Which of 12 crystals that contain germanium has a bulk modulus of 49.70 GPa, within 6.00 GPa? The bulk modulus is calculated with MACE-MPA-0 in MACE, one candidate at a time. The table lists the volume per atom of each candidate, taken from earlier calculations.

| candidate | structure | volume per atom (Å³) |
|---|---|---|
| Zr4Si5Ge3 | Cm | 17.185 |
| Pd4Si3Ge | R3 | 14.565 |
| Ni3PdGe4 | Cc | 14.474 |
| CaYAgGe | C2/m | 25.103 |
| ZrTa2Ge3 | P-3m1 | 18.625 |
| Zn4Si3GeN8 | P1 | 10.929 |
| CoPt5Si2Ge | Pm | 14.543 |
| Ge2SnPb | P-4m2 | 30.336 |
| GeSn6C | Pm | 28.792 |
| SiGeS2O2 | C2 | 19.287 |
| VFe5Ge2Sn2 | Cm | 15.047 |
| Ge3Sn2C | P3m1 | 22.677 |

In earlier results for crystals that contain germanium, the volume per atom and the bulk modulus mostly move in opposite directions: a larger volume per atom comes with a lower bulk modulus. The search uses this. For the first candidate, Zr4Si5Ge3, the calculated bulk modulus is 130.66 GPa. This is too high, so a crystal with a larger volume per atom is next: CaYAgGe, with 25.103 Å³. It gives 52.33 GPa. This is the crystal sought. The search ends after two runs.